## Which of the crystals that contain silicon has the wanted effective hole mass

Among 12 crystals that contain silicon, we look for one with an effective hole mass of 2.006 mₑ, to within 0.090 mₑ. Each candidate is calculated in turn with mBJ, using VASP. The geometry of each crystal comes from an earlier relaxation with r2SCAN.

For each candidate the band gap is known from earlier calculations, and the values are as follows.

```
candidate	structure	band gap (eV)
HfSiSn2O8	Pmmm	3.20
Ti5SiN8	F-43m	1.14
Si2CO6	C2	8.76
HfSi5N8	R-3m	3.15
ZnCdSiGeO6	Pc	3.96
ZnCd3Si2Ge2O12	P1	3.79
SiSn3O8	Immm	3.32
Si7Ge4Sn	Cm	0.72
Al2SiO5	P-1	7.65
HfTi2SiO8	Pmmm	2.49
HfSiGe2Sn4O16	Fmmm	3.01
SiC	R3m	2.91
```

In earlier results for crystals that contain silicon, the band gap and the effective hole mass mostly rise together: a larger band gap tends to come with a larger effective hole mass. This informs which candidate we take. For Si7Ge4Sn, the first candidate, the effective hole mass is 0.200 mₑ. The value falls short, so we go to ZnCd3Si2Ge2O12, whose band gap of 3.79 eV is larger. We obtain 1.998 mₑ. With this crystal the target of 2.006 mₑ is met, and the search ends after two runs.